I searched for the share of S replaced by Se that gave BaS (rock salt) a lattice parameter a of 6.55 Å within 0.01 Å, calculating each setting with PBE in VASP. Only the settings 0, 25, 50, 75 and 100 % were available for runs, so I could not check anything in between.

Starting at 100 %, I got 6.66 Å. The result from the first run, made at an end setting, was too high. Because no setting existed past that end, the search could only continue in one direction, and 50 % gave 6.55 Å. With that run inside the tolerance, the search was complete after two runs.